Calculations with PBE, carried out in GPAW 26.7.0, are used to find the pressure at which SnPb (I-4m2) has a Fermi velocity of 11.651 ×10⁵ m/s, to within 0.040 ×10⁵ m/s. At settings other than 0, 1, 2 and 4 GPa, no runs could be done.

The first run, at 4 GPa, gives 12.481 ×10⁵ m/s.

The first run was made at one end of the available range of settings, and its value was too high. Only settings on one side therefore remain, and the next run, at 2 GPa, gives 12.101 ×10⁵ m/s.

By a linear estimate based on the last two runs, the target lies at about −0.4 GPa. The next run is therefore at 0 GPa, with the result 11.649 ×10⁵ m/s.

The deviation from the target is now within the tolerance, and the search is concluded.